# A target band gap among crystals of space group P6_3/mmc

The question here is which of 10 crystals of space group P6_3/mmc has a band gap of 0.36 eV, within 0.04 eV. We calculate the band gap for one candidate at a time, using rVV10 in VASP. For each candidate, the volume per atom from earlier calculations is listed here.

| candidate | volume per atom (Å³) |
|---|---|
| GaSe | 25.837 |
| TiSe2 | 22.924 |
| Si | 20.621 |
| GaS | 22.237 |
| MoTe2 | 26.710 |
| ZrSe2 | 26.160 |
| WS2 | 18.630 |
| AlS | 22.201 |
| WSe2 | 21.521 |
| ReTe2 | 27.509 |

In crystals of space group P6_3/mmc, as earlier results show, the band gap mostly decreases as the volume per atom becomes larger. This served as our guide in the search.

The search begins with Si. Its band gap is 0.54 eV. Since the value is too high, the next choice is WSe2, with a larger volume per atom of 21.521 Å³. Its result is 0.92 eV. WSe2 did not behave as the rule of thumb predicts, so the volume per atom is not all that counts. The search continues from here. Since the value is too high, the next choice is GaSe, with a larger volume per atom of 25.837 Å³. Its result is 0.34 eV. That matches the target of 0.36 eV, and the search stops after three runs.